Runs with PBEsol in VASP 6.6.1 are used to determine the biaxial strain in the (0001) plane at which Al2AsP (R3m) has a maximum zone-centre phonon frequency without LO shift of 406.6 cm⁻¹, within 0.5 cm⁻¹. Calculations are available only at 0, +1.2, +2.4 and +3.6 %.

Starting at +2.4 %, the result is 409.3 cm⁻¹. The value is above the target. One run alone does not indicate the direction, so a second is made at +3.6 %, giving 406.6 cm⁻¹. As this is within the tolerance around the target, the search ends.